Which of 10 crystals that contain indium has a longitudinal speed of sound of 6.407 km/s, within 0.100 km/s? The longitudinal speed of sound is calculated with PET-OMat-S in UPET 0.3.1, one candidate at a time. The table gives the mean nearest-neighbour distance of the candidates, known from earlier calculations.

| candidate | structure | mean nearest-neighbour distance (Å) |
|---|---|---|
| MgGaInO4 | Imma | 2.0468 |
| Y4AlInN6 | P3m1 | 2.1641 |
| ScAl2GaIn2N6 | Cm | 1.9857 |
| Ga2InAsP2 | Cc | 2.4396 |
| Al4In4Sb5As3 | P3m1 | 2.6755 |
| In2CoAuSn6 | C2 | 2.7175 |
| In2WMoAs2 | C2/m | 2.7500 |
| In2AsP | R3m | 2.6071 |
| InNi4Ge3 | Im-3m | 2.6153 |
| InCu4Bi | F-43m | 2.7384 |

Earlier results for crystals that contain indium show that those with a larger mean nearest-neighbour distance mostly have a lower longitudinal speed of sound. This guides the choice among the candidates.

First comes ScAl2GaIn2N6. Its longitudinal speed of sound is 6.909 km/s. To lower the result, a crystal with a larger mean nearest-neighbour distance is taken: MgGaInO4 (2.0468 Å). Its result is 6.410 km/s. With 6.410 km/s, MgGaInO4 meets the target of 6.407 km/s after two runs.